The question here is which of 11 sheets that contain sulfur has a minimum direct gap of 0.691 eV, within 0.070 eV. The minimum direct gap is calculated with PBEsol in VASP, one candidate at a time. The table below lists the mean nearest-neighbour distance of each candidate, taken from earlier calculations.

| candidate | mean nearest-neighbour distance (Å) |
|---|---|
| Ge2BiSbS5 | 2.681 |
| SnBiSbS4 | 2.756 |
| CaAl2S4 | 2.292 |
| CoPS4 | 2.087 |
| TaReSe2S2 | 2.432 |
| Pb3SO6 | 1.890 |
| HfTeS | 2.635 |
| In6Te3SeS2 | 2.645 |
| Ga8Te2Se5S | 2.447 |
| ScTa2BiS4O4 | 2.177 |
| ScInS3 | 2.531 |

Among sheets that contain sulfur, a larger mean nearest-neighbour distance has mostly gone with a smaller minimum direct gap in earlier results. We use this to pick the next candidate. The first candidate is Pb3SO6, whose minimum direct gap comes out at 2.795 eV. The result lies above the target, so the search moves to a larger mean nearest-neighbour distance. Ge2BiSbS5, at 2.681 Å, gives 0.683 eV. The search therefore ends with this crystal.